We searched 12 crystals that contain gallium for a band gap of 3.99 eV within 0.20 eV, calculating one candidate at a time with SCAN in VASP 6.6.1. The geometries come from an earlier r2SCAN relaxation. Listed below is the mean atomic mass of each candidate, already known:

```
candidate          mean atomic mass (u)
AlGa3SbP3 (Pmm2)                   56.4
Sr2AlGaSi2H2 (Pm)                  41.3
Ga2InSb3 (Imm2)                   103.3
AlGa2SbAs2 (Cm)                    73.0
GaAl3N4 (Cc)                       25.8
AlGa2As2P (P3m1)                   57.9
GaInO3 (R-3c)                      46.5
CsRbGa2S4 (C2)                     60.8
Al2Ga3In2BP8 (Pm)                  47.0
Ga4In3As5P2 (R3m)                  75.7
LaGaO3 (R-3c)                      51.3
AlGa2In3Te6 (Cm)                  106.4
```

The choice is guided by earlier results for crystals that contain gallium: where the mean atomic mass is higher, the band gap is mostly smaller.

The first candidate is AlGa3SbP3, with a band gap of 0.90 eV. Since the value is too low, we pick GaAl3N4 with its lower mean atomic mass (25.8 u) and obtain 4.09 eV. At 4.09 eV, GaAl3N4 satisfies the target of 3.99 eV after two runs.